Finding the biaxial strain in the (100) plane that gives MnFeNi6 (P4/mmm) a target density

Which biaxial strain in the (100) plane brings the density of MnFeNi6 (P4/mmm) to 8.93 g/cm³, within 0.01 g/cm³? Calculations with PBEsol in VASP 6.6.1 can answer this. Runs are possible at 0, +0.5, +1 and +1.5 % and at no other settings.

At +1.5 %, the calculation gives 8.85 g/cm³.

Because stretching a crystal usually lowers its density, and the current value is too low, the appropriate next step is +0.5 %. The run there gives 8.93 g/cm³.

The result is within the tolerance, which ends the search after two runs.